Question: at which shear strain between [110] and [001] does the mean nearest-neighbour distance of La3AlC (Pm-3m) reach 2.7713 Å, within 0.0004 Å? Calculations with PBEsol in Quantum ESPRESSO 7.5 are used to answer it. Runs are possible only at the following settings: 0, +1.2, +2.4 and +3.6 %.

The first run, at 0 %, gives 2.7800 Å. Because the starting setting lies at the edge of the range and its result is too high, the remaining settings all lie on one side. Of these, +2.4 % is run next and yields 2.7740 Å.

Fitting a straight line to the last two results puts the target near +3.5 %. The run is made at +3.6 %, the nearest available setting, and gives 2.7711 Å. With this result inside the tolerance of the target, the search is complete.